Question: at which share of Ni replaced by Co does the formation energy of GdNi5 (P6/mmm) reach -0.319 eV/atom, within 0.010 eV/atom? Calculations with MACE-MPA-0 in MACE are used to find out. The available settings are 0, 20, 60, 80 and 100 %, and no others can be run.

The first setting tried is 60 %, which gives -0.153 eV/atom. Too high so far, and one run does not show which way to go. A second run at 80 % gives -0.122 eV/atom. The result moved the wrong way. At 20 %, on the other side, it is -0.253 eV/atom. Continuing past the last setting, 0 % is tried and yields -0.314 eV/atom. Close enough to -0.319 eV/atom. Stopped after four runs.

All runs described above are listed below in the order they were made.

```
share replaced (%)  formation energy (eV/atom)
60                                      -0.153
80                                      -0.122
20                                      -0.253
0                                       -0.314
```